**Finding a target minimum direct gap for Na2SeO4 (Fddd) by varying the thickness of a film with (010) faces**

At which thickness of a film with (010) faces does the minimum direct gap of Na2SeO4 (Fddd) reach 3.981 eV, within 0.030 eV? We answer this with calculations using r2SCAN in VASP. Runs are available at 5.2, 7.8, 10.4 and 12.9 Å and at no other settings.

Starting at 10.4 Å, the calculation returns 4.097 eV. That is too high. With one run we cannot yet tell which way to go, so we try 12.9 Å next and get 3.984 eV. We are now close enough to the target of 3.981 eV, and the search is complete after two runs.